# Sc2CuSeS3 (P-6m2): determination of the strain along [11-20] under uniaxial stress required for a specified uniaxial stress

The aim is to establish, by PBE+D3(BJ) calculations in VASP, the strain along [11-20] under uniaxial stress at which the uniaxial stress of Sc2CuSeS3 (P-6m2) equals 1.241 GPa to within 0.100 GPa. Only the settings -1.5, -0.75, +0.75 and +1.5 % are available for calculation.

We began at -0.75 %, which gives -0.658 GPa. The value so far is too low. Since more stretching needs more tensile stress, the next setting is +0.75 %, on the side this indicates. It gives 0.634 GPa. A straight line through the last two runs reaches the target at about +1.45 %. The nearest available setting is +1.5 %, which gives 1.234 GPa. The result is within tolerance of the target of 1.241 GPa, and the search closes here.